# Worked example: a target density among crystals that contain magnesium

Among 10 crystals that contain magnesium, we seek a density of 1.7 g/cm³, within 0.2 g/cm³. Each trial is one PBEsol calculation in the unnamed plane-wave code.

The mean atomic mass of each candidate is already known:

| candidate | mean atomic mass (u) |
|---|---|
| Mg5Cd3O8 (R-3m) | 36.7 |
| GdMg (CsCl type) | 90.8 |
| Mg2Sn (cubic Laves) | 55.8 |
| MgS (I4mm) | 28.2 |
| MgO (R-3m) | 20.2 |
| Mg2B (antifluorite) | 19.8 |
| MgH2 (rutile) | 8.8 |
| MgI (P4/nmm) | 75.6 |
| MgO2 (Pa-3) | 18.8 |
| LiMgBN2 (I-4m2) | 14.0 |

Earlier results for crystals that contain magnesium show mean atomic mass and density mostly rising together: a higher mean atomic mass, a higher density. The next candidate is chosen accordingly.

The search begins with MgI, giving 3.8 g/cm³. The result is above the target, so we move to a lower mean atomic mass and take Mg5Cd3O8, at 36.7 u. Result: 5.6 g/cm³. The result for Mg5Cd3O8 moved away from the target, against the rule of thumb, so mean atomic mass is not all that counts. The search goes on. Since the value is too high, MgH2 follows, its mean atomic mass being lower at 8.8 u. It yields 1.4 g/cm³. The last two results, on a straight line, meet the target at a mean atomic mass of about 10.8 u. Nearest among those left: LiMgBN2, 14.0 u, giving 1.8 g/cm³. Its value matches 1.7 g/cm³ within the tolerance, so this is the crystal looked for.